Target: a volume per atom of 28.61 Å³ for GeSnTeSe (R3m), within 0.03 Å³. To get there, the strain along [0001] under uniaxial stress is changed and each run is calculated in VASP 6.6.1 with PBE. Runs can be done only at 0, +1, +2 and +3 %.

Beginning with +1 %, the value comes out at 28.51 Å³. Stretching a crystal usually gives it more volume. With the value too low, that points to +3 % as the next setting. Result: 28.85 Å³. The last two runs, joined by a straight line, put the target near +1.6 %. Next is +2 %, the nearest available, with 28.67 Å³. No setting meets the tolerance. The target of 28.61 Å³ lies between the results of +1 % and +2 %, which are neighbours, but neither is close enough. Closest is +2 %, at 28.67 Å³. A straight line between the two results reaches the target at about +1.6 %.

For reference, here is the full list of runs so far, oldest first.

```
strain (%)  volume per atom (Å³)
1                          28.51
3                          28.85
2                          28.67
```